## Screening crystals of space group P-6m2 for a target longitudinal speed of sound

From a set of 12 crystals of space group P-6m2, a crystal with a longitudinal speed of sound of 8.8 km/s is sought, with a tolerance of 0.2 km/s. The longitudinal speed of sound is computed for one candidate at a time using PBEsol in VASP.

The volume per atom of each candidate is known from earlier calculations and is listed below.

\begin{tabular}{lr}
\hline
candidate & volume per atom (Å³) \\
\hline
NbW2CN2 & 10.3 \\
SrScGeH & 20.3 \\
Al3Pt & 15.6 \\
InNi3Bi & 16.0 \\
BaScGeH & 21.9 \\
BaLiSb & 30.8 \\
CrMo3N4 & 9.3 \\
CsSr2AsCl2 & 33.2 \\
Sn2SbCl & 29.4 \\
TiNb2N3 & 10.3 \\
CaScGeH & 18.8 \\
TiNb2CN2 & 10.5 \\
\hline
\end{tabular}

For crystals of space group P-6m2, previous results indicate that the longitudinal speed of sound is mostly lower where the volume per atom is larger. The next candidate is chosen on this basis.

The search begins with SrScGeH. Its longitudinal speed of sound is calculated to be 4.8 km/s. The value lies below the target. The search therefore moves to NbW2CN2, whose volume per atom of 10.3 Å³ is smaller, and obtains 7.3 km/s. As the result is too low, a candidate with a smaller volume per atom is taken next. For CrMo3N4 (9.3 Å³), the calculation gives 8.8 km/s. With this result the search is complete after three runs. The crystal matches 8.8 km/s within the tolerance.